# Mean nearest-neighbour distance of Cd4HgTe3S2 (Cm) as a function of biaxial strain in the (100) plane

The question here is at which biaxial strain in the (100) plane the mean nearest-neighbour distance of Cd4HgTe3S2 (Cm) comes within 0.0010 Å of 2.6611 Å. I answered it with PBE calculations in VASP. I can only run the calculation at the following settings: -2, -1, 0, +1 and +2 %.

I started at +1 %, which gives 2.6685 Å. The current value is too high. From physics, stretching a crystal usually moves its atoms apart. The next setting is therefore -1 %, and there the value is 2.6544 Å. A straight line through the two latest runs points to about 0.0 %. The nearest available setting is 0 %, where I obtained 2.6617 Å. That result lies close enough to the target of 2.6611 Å, and the search stops after three runs.